**Search over shear strain between [001] and [110] for a target mean nearest-neighbour distance in BAs (zinc blende)**

For BAs (zinc blende), runs with PBEsol in SIESTA 5.4.2 search for the shear strain between [001] and [110] that brings the mean nearest-neighbour distance to 2.069 Å, within 0.001 Å. At settings other than 0, +1.12, +2.25 and +3.38 %, no runs can be done.

A first calculation at 0 % returns 2.083 Å. Too high: that was the outcome of the first run, made at the end of the available range. With the search now confined to one side, +1.12 % is tried next and gives 2.076 Å. From the last two results, a straight line suggests roughly +2.2 %. The nearest choice is +2.25 %, which gives 2.069 Å. After three runs, +2.25 % gives 2.069 Å, which meets the target of 2.069 Å.